This report tracks a search among 10 crystals of space group Cmm2 for a longitudinal speed of sound of 5.623 km/s within 0.100 km/s, using PET-OMat-S in UPET 0.3.1, one candidate per run. The candidates and their known mean atomic masses are listed below.

```
candidate	mean atomic mass (u)
Si5GeSn2	56.31
Si5GePb2	78.43
Rb4MoSe2S2	73.32
Cr5W3	101.44
Mg3Zn3Cd2Te8	94.67
ZrHfTaNbO8	55.96
Hf2SiGeO8	48.81
NbVIr2O8	54.69
TaNbW2	160.38
Mg3Zn3Cd2Se8	70.35
```

Earlier results for crystals of space group Cmm2 show that those with a higher mean atomic mass mostly have a lower longitudinal speed of sound. This guides the choice.

The first candidate is TaNbW2, with a longitudinal speed of sound of 4.564 km/s. Below target. The next candidate, Cr5W3, has a lower mean atomic mass of 101.44 u and gives 5.701 km/s. That matches the target of 5.623 km/s, so this crystal is the one sought. The search ends after two runs.